### Screening crystals of space group R3m for a specified minimum direct gap

The question considered is which of 12 crystals of space group R3m reaches a minimum direct gap of 1.52 eV, with a tolerance of 0.02 eV. The minimum direct gap is computed candidate by candidate, with LDA in FLEUR. All calculations start from structures previously relaxed with r2SCAN. The mean atomic mass, known for all candidates, is given in the table below.

| candidate | mean atomic mass (u) |
|---|---|
| Zn2TeSe | 84 |
| ScZnInO4 | 41 |
| Sc3AlInN5 | 35 |
| BaSbH | 87 |
| SrPH | 40 |
| Si3Ge | 39 |
| B2PN | 17 |
| SrSbH | 70 |
| Al3Ga2As3P2 | 51 |
| BaPH | 56 |
| ZnAlAsSe | 62 |
| AlInAsP | 62 |

In earlier results for crystals of space group R3m, the minimum direct gap was mostly smaller when the mean atomic mass was higher. This tendency is used to select among the candidates. The search starts with AlInAsP, which gives 1.00 eV. This result is too low. A crystal with a lower mean atomic mass is therefore next. This is Sc3AlInN5, with a mean atomic mass of 35 u. It gives 1.51 eV. Sc3AlInN5 gives 1.51 eV, which meets the target of 1.52 eV, after two runs.